At which share of Cu replaced by Ag does the density of CdCu2GeTe4 (Fmm2) come to 6.071 g/cm³, within 0.005 g/cm³? This is answered with calculations using PET-MAD-S 1.6+D3(BJ) in UPET 0.3.1. At settings other than 0, 25, 50, 75 and 100 %, no runs could be done.

A first run at 100 % results in 5.965 g/cm³. With the first run at the limit of the range and its value too low, only the settings on the far side were left to try. 75 % came next and gave 5.999 g/cm³. From a straight line through the last two runs, the target should be reached near 22 %. The run at 25 %, the nearest available setting, gives 6.051 g/cm³. A linear estimate based on the last two runs points to about 6 %. We therefore run at 0 %, the closest available setting, and obtain 6.069 g/cm³. The difference from the target is within the tolerance, and the search was complete after four runs.